## Substitution energy among point defects in crystals that contain aluminium

The question was which of 15 point defects in crystals that contain aluminium had a substitution energy of 0.609 eV, within 0.100 eV. The substitution energy was calculated for one candidate at a time with BEEF-vdW in VASP 6.6.1. Below, each candidate is listed with its change in volume per atom, taken from earlier calculations.

```
candidate  crystal structure                      defect  change in volume (%)
AlNi               CsCl type  Mg-doped, cell of 32 atoms                  2.45
Al3Pt2                 P-3m1  Pb-doped, cell of 45 atoms                  1.83
MnAlCo2              Heusler  Ir-doped, cell of 32 atoms                  1.48
NbAlCo2              Heusler  Ir-doped, cell of 32 atoms                  1.30
Al2Pt           antifluorite  Hg-doped, cell of 24 atoms                  2.25
AlCo2Si2               P-3m1  Ge-doped, cell of 45 atoms                  0.59
Al                       fcc  Bi-doped, cell of 36 atoms                  3.56
TiAlCu2              Heusler  Cd-doped, cell of 32 atoms                  1.30
AlNi7                  Fm-3m  Zn-doped, cell of 32 atoms                  0.23
AlCo               CsCl type  Zn-doped, cell of 32 atoms                  0.16
NbAl5Ni2              I4/mmm  Co-doped, cell of 32 atoms                 -0.26
TiTaAl2               P4/mmm  Zn-doped, cell of 32 atoms                 -0.15
Ti3AlC                 Pm-3m  Zr-doped, cell of 40 atoms                  1.21
MgAl2O4                 Cmcm  Se-doped, cell of 70 atoms                  3.39
AlRh               CsCl type  Co-doped, cell of 32 atoms                 -0.79
```

Earlier results for point defects in crystals that contain aluminium showed that those with a larger change in volume per atom mostly had a higher substitution energy, and this guided the choice of candidates.

The calculation for Co-doped NbAl5Ni2, the starting candidate, gave 0.067 eV. Since the value fell short of the target, the next candidate was Zn-doped AlNi7, with a larger change in volume per atom of 0.23 %. Its result was 1.103 eV. Taking a linear estimate through the two latest results, the target corresponded to a change in volume per atom of about 0.00 %. Zn-doped TiTaAl2 came nearest with -0.15 % and gave 0.564 eV. The crystal therefore met the requirement, and the search stopped here.